**Which of the crystals of the CsCl type meets a set Young's modulus**

Among 11 crystals of the CsCl type, we look for a Young's modulus of 251 GPa within 10 GPa. Candidates are run one after another with PET-MAD-S 1.6 in UPET. Earlier calculations give the mean nearest-neighbour distance of each candidate, listed below.

```
candidate  mean nearest-neighbour distance (Å)
ZrOs                                     2.834
ZrRu                                     2.832
MgAg                                     2.858
LuMg                                     3.211
TiRu                                     2.662
AlIr                                     2.596
TaMo                                     2.794
LuAu                                     3.025
HfOs                                     2.810
ThBi                                     3.415
LiHg                                     2.855
```

For crystals of the CsCl type, earlier results mostly pair a larger mean nearest-neighbour distance with a lower Young's modulus. Candidates are picked with this in mind. The first candidate is ZrRu, with a Young's modulus of 162 GPa. Below target, so we choose a smaller mean nearest-neighbour distance. AlIr (2.596 Å) gives 296 GPa. A linear estimate based on the last two results gives a mean nearest-neighbour distance of about 2.675 Å. Of the remaining crystals, TiRu is closest at 2.662 Å, and its result is 256 GPa. This crystal is the one sought, so the search ends after three runs.